For HfO2 (P2_1/c), the strain along [010] under uniaxial stress is varied until the mean nearest-neighbour distance comes to 2.058 Å within 0.001 Å. Runs use UPET 0.3.1 with PET-OMAD-S. Only the settings -2, -1, 0, +1 and +2 % are available for runs.

A first run at 0 % yields 2.064 Å. So far the value is too high. Given that stretching a crystal usually moves its atoms apart, -2 % is run next and produces 2.052 Å. The last two runs give a linear estimate of about -1.0 %, so the next run is at -1 %, the nearest available setting. It gives 2.058 Å. The result lies within the tolerance of the target, and the search stops after three runs.